The search covers 9 crystals that contain calcium. Target: a minimum direct gap of 2.6 eV, within 0.1 eV. Each run is one rVV10 calculation in Quantum ESPRESSO for one candidate. Here is the mean nearest-neighbour distance for each candidate, taken from earlier calculations.

```
candidate,structure,mean nearest-neighbour distance (Å)
CaMgC2O6,R-3,1.4874
CaCdC2O6,R-3,1.5093
SrCaS2,P4/mmm,2.9448
SrCaTe2,P4/mmm,3.2835
Ca3H2I4,I4/mmm,2.6445
CaZnCl4,P2/m,2.5458
Ca2GeSnF8,P4mm,2.1875
BaCaTi2O6,P4/mmm,2.1230
Rb2CaH4,I4/mmm,2.4204
```

Earlier results for crystals that contain calcium give a useful rule. A larger mean nearest-neighbour distance mostly comes with a smaller minimum direct gap. So the mean nearest-neighbour distance guides the choice.

For Rb2CaH4, the first candidate, the minimum direct gap is 3.2 eV. The result is above the target. Next: a crystal with a larger mean nearest-neighbour distance, namely Ca3H2I4 (2.6445 Å). Result: 2.6 eV. This crystal meets the target of 2.6 eV. The search ends after two runs.